# Mean nearest-neighbour distance as a criterion for choosing among crystals of four elements

Calculations with r2SCAN in the unnamed plane-wave code are made, one candidate after another, to find which of 16 crystals of four elements reaches a mean nearest-neighbour distance of 2.7367 Å within 0.0300 Å. The candidates, together with their known mean atomic mass, are as follows:

\begin{tabular}{lr}
\hline
candidate & mean atomic mass (u) \\
\hline
K2TaNbO6 (Fm-3m) & 44.80 \\
BaSrMn2F12 (R-3m) & 35.18 \\
NbAlWC (P6\_3mc) & 78.93 \\
VWCN (R3m) & 65.20 \\
Ti3VCN3 (P4mm) & 31.07 \\
Ti2Co2MoSi3 (Cmcm) & 49.23 \\
ZnPtTeSe (P4/mmm) & 116.76 \\
Y2ScAlN4 (R-3m) & 38.22 \\
In4GeSb2Se (I-42m) & 106.80 \\
Ti4SN4O (Cm) & 29.56 \\
ZrHfTiN3 (I4mm) & 59.93 \\
Mn2AlAgO4 (I-42m) & 38.59 \\
Zr2HfSnO8 (I-42m) & 50.64 \\
ZnGaCuS3 (Cm) & 49.14 \\
AlGa3As2P2 (Cm) & 55.99 \\
Cs2LiGaF6 (P-3m1) & 45.65 \\
\hline
\end{tabular}

Among crystals of four elements, a higher mean atomic mass has generally gone together with a larger mean nearest-neighbour distance in earlier results, and the search makes use of this. The first calculation concerns Mn2AlAgO4, and the result is 1.9132 Å. Being too low, this result points to a crystal with a higher mean atomic mass. The choice falls on ZnPtTeSe (116.76 u), which yields 2.7282 Å. This crystal therefore meets the requirement, and the search ends.